Which of 11 crystals of space group I-42d has an elastic constant C33 of 202.83 GPa, within 4.00 GPa? To answer this, candidates are calculated one after another using PBEsol in VASP. The candidates and their mean nearest-neighbour distance, as obtained in earlier calculations, are tabulated below.

```
candidate  mean nearest-neighbour distance (Å)
LiPN2                                    1.753
SrSiAs2                                  2.542
Cu2TeS                                   2.291
Al2TeC                                   2.169
ZnSnAs2                                  2.495
MgCdSe2                                  2.585
Cd2TeS                                   2.607
BeSnAs2                                  2.349
Mg2ZrO4                                  1.968
MgSnN2                                   2.080
MgHfAs2                                  2.582
```

The choice is guided by earlier results for crystals of space group I-42d, in which a larger mean nearest-neighbour distance usually accompanies a lower elastic constant C33.

First to be calculated is MgSnN2, with an elastic constant C33 of 173.11 GPa. This is too low, so a crystal with a smaller mean nearest-neighbour distance comes next: Mg2ZrO4, whose mean nearest-neighbour distance is 1.968 Å. It gives 97.36 GPa. Contrary to expectation, Mg2ZrO4 takes the value further from the target, which shows that the mean nearest-neighbour distance does not determine everything. The search goes on. With the value below the target, a candidate with a smaller mean nearest-neighbour distance is needed, and LiPN2 (1.753 Å) gives 203.98 GPa. That matches the target of 202.83 GPa to within tolerance, so this crystal is the one sought, found after three runs.